We require the biaxial strain in the (0001) plane that brings the volume per atom of CdGeN2 (R3m) to 13.222 Å³ (tolerance 0.030 Å³). Runs were made with UPET at the PET-OMAD-S level. Runs are limited to -1, 0, +1 and +2 %, and no intermediate settings are available.

We began at 0 %, which gives 13.414 Å³.

With the current result too high, the search moves to -1 %, because stretching a crystal usually gives it more volume. The new value is 13.225 Å³.

This meets the target of 13.222 Å³ within tolerance. The search is complete after two runs.